Finding the pressure at which WSeS (R3m) reaches the wanted band gap

The task is to find the pressure giving WSeS (R3m) a band gap of 0.638 eV, to within 0.009 eV. Runs are done with LDA in Elk. The crystal structures were relaxed beforehand with PBE+D3(BJ). The available settings are limited to 0, 1, 2 and 3 GPa.

Starting at 0 GPa gives 0.772 eV. Result of the first run: too high, at the end of the range of settings. The search therefore continues on the one remaining side, with 1 GPa, which gives 0.711 eV. A linear estimate from the last two runs puts the target near 2.2 GPa. We run at 2 GPa, the closest available setting, and get 0.660 eV. The change went the right way but not far enough. Moving on to 3 GPa gives 0.617 eV. No setting meets the target. 2 GPa and 3 GPa are neighbours and bracket 0.638 eV, yet both miss the tolerance. Closest: 3 GPa, at 0.617 eV. Linear interpolation places the target near 2.5 GPa.